The thickness of a film with (110) faces at which SnSe2 (I-42d) reaches the target electron affinity

The aim is to find the thickness of a film with (110) faces at which SnSe2 (I-42d) has an electron affinity of 5.008 eV, to within 0.009 eV. Each run uses PBE in VASP 6.6.1. Runs can be performed at 8.9, 13.4, 17.8 and 22.3 Å and at no other settings.

Run one is made at 22.3 Å and gives 5.047 eV. A value too high at the extreme setting leaves settings on one side only. Of these, 17.8 Å comes next. Its result is 5.010 eV. The target was 5.008 eV. This result is within the tolerance, so no further run is needed.